### Matching a target strain normal to the plane of Si7SnC8 (Cm) through adjustment of the biaxial strain in the (001) plane

At which biaxial strain in the (001) plane does the strain normal to the plane of Si7SnC8 (Cm) come to -0.316 %, within a tolerance of 0.030 %? Calculations with PBEsol, carried out in VASP 6.6.1, are used to answer this. Runs were possible at -1, -0.5, +0.5 and +1 % only, and the discussion below is confined to these settings.

Beginning at -0.5 %, the first run returns 0.167 %. At +0.5 %, the calculation gives -0.159 %. This setting was selected because the preceding value was too high and because a crystal that is stretched in a plane usually gets thinner across it. Drawing a straight line through the two most recent results, the target would be met at approximately +0.98 %. The calculation is therefore made at +1 %, the nearest available setting, and gives -0.310 %. As this value is within the tolerance of the target, the search is concluded, having required three runs in total.